At what pressure does the lattice parameter c of Rh (hcp) come to 4.3543 Å, within a tolerance of 0.0010 Å? Calculations with r2SCAN in VASP are used to find out. For this question the available runs cover 0, 1.5, 3, 4.5 and 6 GPa only.

The search begins at 1.5 GPa, where the result is 4.3474 Å.

So far the result is too low. It is known that pressure usually shortens the lattice parameters, so 0 GPa is the natural next step, and it gives 4.3545 Å.

This meets the target of 4.3543 Å within the tolerance, and the search is complete.